Which of 11 tin-doped crystals has a substitution energy of -0.5 eV, within 0.1 eV? I calculated the substitution energy with PET-OMat-S in UPET, one candidate at a time.

For each candidate, the distance to the site's neighbours is known from earlier calculations. Here are the values.

| candidate | crystal structure | defect | mean distance to neighbours (Å) |
|---|---|---|---|
| Bi2Sb2Te5Se | – | Sn-doped, sheet, cell of 20 atoms | 3.107 |
| VCoSi | half-Heusler | Sn-doped, cell of 24 atoms | 2.461 |
| Ti4AlSbC2 | P-6m2 | Sn-doped, cell of 32 atoms | 3.057 |
| Ga4In2As3P3 | P3m1 | Sn-doped, cell of 36 atoms | 2.614 |
| TiN | I4/mmm | Sn-doped, +2.25% biaxial strain in the (001) plane, cell of 32 atoms | 2.174 |
| Ga3Sb2As | I-4m2 | Sn-doped, cell of 30 atoms | 2.655 |
| Al3In2CuO8 | Cm | Sn-doped, cell of 28 atoms | 2.141 |
| ScSbTe2Se | – | Sn-doped, sheet, cell of 35 atoms | 2.959 |
| Rh | fcc | Sn-doped, cell of 27 atoms | 2.751 |
| ScZnInO4 | R3m | Sn-doped, cell of 28 atoms | 2.176 |
| Al5Ga2Sb2As5 | R3m | Sn-doped, cell of 42 atoms | 2.746 |

Earlier results offer a useful hint for tin-doped crystals. Those with a larger distance to the site's neighbours mostly have a lower substitution energy, so I chose with that in mind. The first candidate is Sn-doped VCoSi, and its substitution energy comes out as 1.7 eV. Since the value is too high, I chose Sn-doped ScSbTe2Se, with a distance to the site's neighbours of 2.959 Å, which is larger. The result is -0.7 eV. The result is below the target, so I picked Sn-doped Rh, whose distance to the site's neighbours is smaller at 2.751 Å. It gives -0.5 eV. With this, the search is over: this crystal is the one I was after.